The task is to find which of 10 crystals that contain magnesium has a longitudinal speed of sound of 2.724 km/s, give or take 0.100 km/s. Each candidate is calculated in turn with SevenNet-l3i5, using SevenNet 0.13.0.

Previous calculations have established the volume per atom of every candidate. These values are collected in the following table.

```
candidate          volume per atom (Å³)
MgCo4Ge (P-6m2)                    12.0
LuMgScGe2 (Cmmm)                   20.5
Mg2TiGeO6 (R3)                     10.3
Mg6WTeO12 (R-3)                    11.4
MgCoCu2O4 (Cm)                     12.0
Mg4VO5 (I4/m)                       9.9
MgGaIn2 (I-4m2)                    23.5
Mg3ZnO4 (P4/mmm)                    9.8
MgCuO2 (Cm)                        11.9
MgZnGe4O10 (Amm2)                  11.1
```

Previous results for crystals that contain magnesium point to a pattern. Those with a larger volume per atom tend to have a lower longitudinal speed of sound, and this pattern steers the search.

First in line is MgCoCu2O4, with a result of 4.865 km/s. The result is above the target. Turning to a crystal with a larger volume per atom, we pick LuMgScGe2 (20.5 Å³) and get 4.345 km/s. To bring the value down toward the target, we take MgGaIn2, with a larger volume per atom of 23.5 Å³. Its result is 2.709 km/s. This result is within the tolerance, and so this crystal is the answer to the search.